This entry determines the biaxial strain in the (0001) plane at which C (R-3m) attains a mean nearest-neighbour distance of 1.4503 Å, within a tolerance of 0.0030 Å. The calculations use rev-vdW-DF2 and were run in VASP. Only the settings -1.2, 0, +1.2 and +2.4 % are accessible to calculation.

The initial run is made at 0 %. It gives 1.4234 Å. The value obtained so far is too low. Since stretching a crystal usually moves its atoms apart, the next run is made at +1.2 %, which gives 1.4405 Å. According to a straight line through the last two points, the target lies at about +1.9 %. Of the available settings, +2.4 % is nearest. It yields 1.4576 Å. For the neighbouring settings +1.2 % and +2.4 %, the results lie on either side of the target of 1.4503 Å. Neither is close enough to it. A linear estimate puts the target at about +1.9 %, and the closest of the available settings is +2.4 %, which gives 1.4576 Å.